The question was at which pressure the lattice parameter c of GaInAs2 (P-4m2) reaches 5.85 Å, to within 0.01 Å. I've tried to answer it with revTPSS calculations in VASP. Bear in mind that the only settings available for runs are 0, 1.5, 3, 4.5 and 6 GPa.

Starting at 0 GPa, I obtained 5.92 Å. Because pressure usually shortens the lattice parameters, a value that is too high tells you which side of the range to search. I therefore went to 1.5 GPa and got 5.88 Å.

Drawing a straight line through the last two results gives about 2.6 GPa for the target. The closest setting I could use was 3 GPa, and there the result was 5.85 Å. That falls within the tolerance, so no further runs were needed.